We look for the share of N replaced by C that gives TaNbN (P31m) a maximum zone-centre vibration frequency of 646 cm⁻¹, within 4 cm⁻¹, using PET-MAD-S 1.6 calculations in UPET. You may choose from 0, 33.3, 66.7 and 100 %, and no other settings are possible.

The first run, at 0 %, gives 572 cm⁻¹. Since the starting setting was an extreme one and its result came out too low, the search can only move in one direction. Trying 33.3 % gives 614 cm⁻¹. Drawing a straight line through the last two results gives an estimate of about 59 %. We run at 66.7 %, the nearest available setting, and get 632 cm⁻¹. Next, a linear estimate from the last two runs gives about 93 %, so the run is made at 100 %. It gives 646 cm⁻¹. This result lies within the tolerance, and the search ends here.